# Screening crystals that contain aluminium for a target band gap

Target: a band gap of 3.40 eV, within 0.10 eV, among 11 crystals that contain aluminium. Each candidate is calculated in turn using LDA in SIESTA 5.4.2. Before the calculations, the structures were relaxed using PBE.

Known values of mean atomic mass for all candidates are as follows.

\begin{tabular}{lrr}
\hline
candidate & structure & mean atomic mass (u) \\
\hline
Sr4TaNbAl2O12 & I4/mmm & 44 \\
Al3Ru2 & I4/mmm & 57 \\
AlPt & P4/mmm & 111 \\
Al3InO6 & R32 & 29 \\
AlGa3Sb4 & P3m1 & 90 \\
ScAlGa2As4 & Pm & 64 \\
Al4Co2NiPt & P4/mmm & 60 \\
Al2Ga2SbAs3 & Fmm2 & 67 \\
Al3GaO6 & R3 & 25 \\
NbAlO4 & C2/m & 31 \\
ScAlIn2N4 & Cm & 45 \\
\hline
\end{tabular}

In crystals that contain aluminium, as earlier results show, a smaller band gap mostly accompanies a higher mean atomic mass. The search uses this as a guide. The search starts with AlGa3Sb4, which gives 0.00 eV. Too low, so the search moves to a lower mean atomic mass and takes NbAlO4, with 31 u. The result is 3.45 eV. The result is close enough to the target, and the search among crystals stops here.